ZnGeO3 (R3c): strain along [11-20] under uniaxial stress needed for a given uniaxial stress

At which strain along [11-20] under uniaxial stress does the uniaxial stress of ZnGeO3 (R3c) reach 2.99 GPa, within 0.70 GPa? LDA calculations in CP2K answer this. The entries for this crystal cover -2, -1, +1 and +2 % and no other settings.

A first calculation at +2 % yields 6.42 GPa. So far the value is too high. It is known that more stretching needs more tensile stress. Accordingly +1 % is tried next and yields 3.26 GPa. This is within the tolerance of the target, and the search ends after two runs.